**Target transverse strain for SrCaO2 (R-3m): search over the strain along [0001] under uniaxial stress**

At which strain along [0001] under uniaxial stress does the transverse strain of SrCaO2 (R-3m) reach -0.25 %, within 0.05 %? We answer this with MACE-MPA-0 calculations in MACE. Calculations can be done at -2.4, -1.2, +1.2 and +2.4 % only.

First run: -1.2 %, giving 0.28 %. So far the value is too high. We know that a crystal that is stretched in one direction usually shrinks across it. The search therefore moves to +1.2 % and obtains -0.25 %. The result meets the target of -0.25 % within the tolerance. The search ends after two runs.